### Tuning the minimum direct gap of MoO3 (single layer) by biaxial strain in its plane

The question is which biaxial strain in its plane brings the minimum direct gap of MoO3 (single layer) to 2.4 eV, within 0.1 eV. It is answered by PBE calculations carried out with ABINIT 10.8.3. The crystal structures had been relaxed with PBEsol before these calculations. Runs are available at -1.2, 0, +1.2 and +2.4 % and at no intermediate or further settings.

The run at +2.4 % is the first and gives 2.9 eV. The first run used a setting at one end of the available range, and the result was too high. Only settings on one side are therefore left, and +1.2 % was run next. It gave 2.8 eV.

The direction was right, but a larger step is needed. At 0 %, the result is 2.6 eV. Drawing a straight line through the last two points puts the target near −1.2 %. The run at −1.2 %, the nearest available setting, gives 2.4 eV. The result is within the tolerance, which ends the search. In total, four runs were needed.